### Searching among films that contain titanium for a wanted density of states near the Fermi level

In this part I wanted to find out which of 10 films that contain titanium has a density of states near the Fermi level of 1.99 states/eV per atom, within 0.03 states/eV per atom. I calculated the density of states near the Fermi level for one candidate at a time with PBEsol in Quantum ESPRESSO 7.5. I started from earlier calculations of the mean nearest-neighbour distance, which I collected for all candidates in this table:

| candidate | crystal structure | film | mean nearest-neighbour distance (Å) |
|---|---|---|---|
| TiTa2C3(001) | Immm | 4.7 Å | 2.15 |
| HfTiNbN3(010) | Imm2 | 6.5 Å | 2.10 |
| Hf2TiNi3(010) | – | 15 Å, Ti at the surface | 2.55 |
| TiMo(010) | – | 9 Å, Ti at the surface | 2.64 |
| TiVSiGe(100) | – | 7 Å, V at the surface | 2.46 |
| TiCd(100) | P4/nmm | 8.6 Å | 2.76 |
| Ti3Pb(0001) | P6_3/mmc | 7.1 Å | 2.85 |
| Zr2Ti2CrN5(010) | Immm | 4.4 Å | 2.09 |
| TiWAsP(010) | Imm2 | 5.0 Å | 2.41 |
| TiNiSi2(100) | Pmn2_1 | 3.8 Å | 2.36 |

Earlier results for films that contain titanium show that those with a larger mean nearest-neighbour distance mostly have a higher density of states near the Fermi level. I used this to guide my choice.

I started with Zr2Ti2CrN5(010), which gave 0.47 states/eV per atom. Because the result was too low, I looked for a larger mean nearest-neighbour distance and chose Ti3Pb(0001) at 2.85 Å. I got 2.00 states/eV per atom. This crystal matches the target of 1.99 states/eV per atom within the tolerance, which ended my search.